Among 12 crystals of space group Cc, one with a band gap of 1.10 eV ± 0.09 eV is sought. Each candidate is calculated in turn, using r2SCAN in VASP 6.6.1. All crystal structures come from a prior relaxation with PBEsol.

The table lists the mean atomic mass of each candidate, known beforehand.

```
candidate,mean atomic mass (u)
Al3InAs4,61.9
TiSiP2O,30.8
AlGaInAs2P,65.4
BiSbSe3,113.5
Na4SnO3,32.3
GaSbSe3,85.7
GaCuSeS,61.1
Zn4SiS6,43.8
Al3AsP2,36.3
RbAlPBr,55.8
Na4GeO3,26.6
Ag2PbTe3,134.3
```

Guide for the choice: in earlier results on crystals of space group Cc, those with a higher mean atomic mass mostly had a smaller band gap.

First candidate: Zn4SiS6. Its band gap is 2.21 eV.

Too high. Next is GaSbSe3, with the higher mean atomic mass of 85.7 u, giving 1.08 eV.

This is the crystal that was sought. The search ends.